The question here is which pressure gives Sr2ZrTiO6 (I4/m) a volume per atom of 12.606 Å³, within 0.030 Å³, and we settled it with r2SCAN+rVV10 calculations in the unnamed plane-wave code. The available runs are restricted to 0, 2, 4, 6 and 8 GPa, and intermediate settings were not computed.

Starting at 0 GPa, we obtain 12.798 Å³. Given that pressure lowers the volume per atom, a value that is too high points toward 4 GPa, and the run there gave 12.519 Å³. From a straight line through the two latest points, the target should lie at about 2.8 GPa. The closest setting, 2 GPa, gives 12.655 Å³. No setting meets the tolerance. The target of 12.606 Å³ lies between the results at the neighbouring settings 2 GPa and 4 GPa, but neither is close enough. The nearest is 2 GPa, with 12.655 Å³, and a straight line between the two results reaches the target at about 2.7 GPa.

For reference, the runs just described are summarised below in the order in which they were performed.

```json
[
  {"pressure (GPa)": 0, "volume per atom (Å³)": 12.798},
  {"pressure (GPa)": 4, "volume per atom (Å³)": 12.519},
  {"pressure (GPa)": 2, "volume per atom (Å³)": 12.655}
]
```